### Strain along [001] under uniaxial stress as a means to set the mean nearest-neighbour distance of RbIn2Au4 (I4/mcm)

At which strain along [001] under uniaxial stress does the mean nearest-neighbour distance of RbIn2Au4 (I4/mcm) come to 2.880 Å, within 0.002 Å? This is answered with PET-MAD-S 1.6 in UPET 0.3.1. The available runs are limited to -0.8, 0, +0.8 and +1.6 %.

A first run is made at 0 %. The result is 2.866 Å. The next run uses +1.6 % and gives 2.894 Å. This choice follows from the last result, which was too low, and from the fact that stretching a crystal usually moves its atoms apart. By a linear estimate from the last two runs, the target lies at about +0.80 %. The next run is at +0.8 %, the closest setting. It gives 2.879 Å. The result is close enough to the target. The search took three runs.